For Ge2Sn2TeSe3 (Pm), which strain along [010] under uniaxial stress brings the minimum direct gap to 0.958 eV, give or take 0.004 eV? We find out by running HSE06@PBE in GPAW 26.7.0. The crystal structures had been relaxed beforehand, using rev-vdW-DF2. Only the settings -0.8, 0, +0.8 and +1.6 % can actually be computed here.

We start at 0 % and get 0.945 eV. Too low so far. A second run at +1.6 %, to learn the direction, gives 0.876 eV. Wrong direction. Going to the other side, at −0.8 %, we get 0.959 eV. That is within the tolerance, so the search ends here after three runs.